Tuning the density of Bi (Pm-3m) by pressure

Calculations with PBE+SOC in VASP were used to determine the pressure for which Bi (Pm-3m) reaches a density of 10.056 g/cm³, within 0.030 g/cm³. Calculations are available only at 0, 1, 2 and 3 GPa, so the answer is limited to these settings.

Starting at 0 GPa, we obtain 9.628 g/cm³. It is known that pressure raises the density. As the value so far is too low, the search turned to 1 GPa, where the result was 9.860 g/cm³. The last two runs, joined by a straight line, suggest roughly 1.8 GPa, and the nearest setting we could use, 2 GPa, yields 10.072 g/cm³. That is close enough to the target, 10.056 g/cm³, and the search stops here after three runs.

For reference, the runs just described are summarised below in the order in which they were performed.

\begin{tabular}{lr}
\hline
pressure (GPa) & density (g/cm³) \\
\hline
0 & 9.628 \\
1 & 9.860 \\
2 & 10.072 \\
\hline
\end{tabular}